Goal: among 8 crystals of space group Pca2_1, find one with a minimum optical phonon frequency of 68.4 cm⁻¹, within 2.0 cm⁻¹. Minimum optical phonon frequency is calculated one candidate at a time with PBEsol in the unnamed plane-wave code.

Mean nearest-neighbour distance of the candidates, from earlier calculations:

| candidate | mean nearest-neighbour distance (Å) |
|---|---|
| ZrS2 | 2.5141 |
| TiS2 | 2.3518 |
| ZnAlNO | 1.8700 |
| ZrO2 | 2.0655 |
| HfO2 | 2.0593 |
| NiAsP | 2.2727 |
| PdSnS | 2.4733 |
| HfSe2 | 2.6223 |

Earlier results on crystals of space group Pca2_1 show a trend: where mean nearest-neighbour distance is larger, minimum optical phonon frequency is mostly lower. Candidates are chosen with this in mind.

The first crystal calculated is HfO2, with a minimum optical phonon frequency of 120.0 cm⁻¹. The result is above target, so ZrS2, with a larger mean nearest-neighbour distance of 2.5141 Å, is next. It gives 86.1 cm⁻¹. Result too high. Next candidate HfSe2, mean nearest-neighbour distance 2.6223 Å, larger than before. Result 51.5 cm⁻¹. After three runs, the search stops here. The trend in the results and the search rule place the wanted mean nearest-neighbour distance between 2.5141 Å and 2.6223 Å, and no untried crystal has a value there. The nearest was HfSe2's, at 51.5 cm⁻¹.